Selecting from crystals that contain copper by bulk modulus

The aim is to find, among 11 crystals that contain copper, one with a bulk modulus of 137.42 GPa (tolerance 1.00 GPa). Candidates are calculated one by one using EAM in LAMMPS 22 Jul 2025. Earlier calculations give the following values of mean nearest-neighbour distance for the candidates:

| candidate | structure | mean nearest-neighbour distance (Å) |
|---|---|---|
| CoNi2Cu | P3m1 | 2.50 |
| AlNiCu2Ag | Pm | 2.60 |
| CoCu2Ag | P4/mmm | 2.57 |
| Fe3Cu5 | P4mm | 2.54 |
| Ti2CoCu | P4/nmm | 2.58 |
| TaCu2 | P6/mmm | 2.51 |
| CoCuAg | P2_1/m | 2.57 |
| Co2CuAg3 | P2/m | 2.64 |
| CoNiCu | C2 | 2.50 |
| CoCuAg2 | R3m | 2.62 |
| CoCu3 | R-3m | 2.53 |

For crystals that contain copper, earlier results link a larger mean nearest-neighbour distance to a lower bulk modulus in most cases, so candidates were chosen with this in mind.

A first calculation for CoCu3 returns 134.27 GPa.

The value is below the target, so CoNi2Cu is chosen for its smaller mean nearest-neighbour distance of 2.50 Å. Its result is 149.49 GPa.

Draw a straight line through the last two results. It reaches the target near a mean nearest-neighbour distance of 2.52 Å. The closest remaining candidate is TaCu2 (2.51 Å), and it gives 137.64 GPa.

As this is close enough to the target of 137.42 GPa, no further crystals were examined.